### Finding the right biaxial strain in the (110) plane for a target volume per atom of La3Al2FeO9 (P4/mmm)

At what biaxial strain in the (110) plane is the volume per atom of La3Al2FeO9 (P4/mmm) equal to 10.51 Å³, within 0.03 Å³? We settle this with PBEsol calculations in VASP 6.6.1. In this set of calculations, runs are possible at -2, -1, 0, +1 and +2 % and nowhere in between.

A first run at 0 % comes out at 10.80 Å³. We are too high at the moment. Recall that stretching a crystal usually gives it more volume. Following that, we try -1 % next, which gives 10.66 Å³. A linear estimate from the last two points puts the target near -2.1 %, so we run at -2 %, the closest setting, and get 10.51 Å³. This is within the tolerance, and no further runs are needed.